This search looked for the biaxial strain in its plane that brought the mean nearest-neighbour distance of ZnCl2 (single layer) to 2.4978 Å, within 0.0020 Å, using PBE calculations in Quantum ESPRESSO 7.5. The calculations could be set up only at the following settings: -2, -1, 0, +1 and +2 %.

The first run, at 0 %, gave 2.4883 Å. The value so far was too low. Since stretching a crystal usually moves its atoms apart, the next run used +2 %, which gave 2.5079 Å. From the last two runs, a linear estimate placed the target near +1.0 %. The closest setting that could be used was +1 %, where the value was 2.4979 Å. That value was close enough to 2.4978 Å, and the search stopped there, having taken three runs.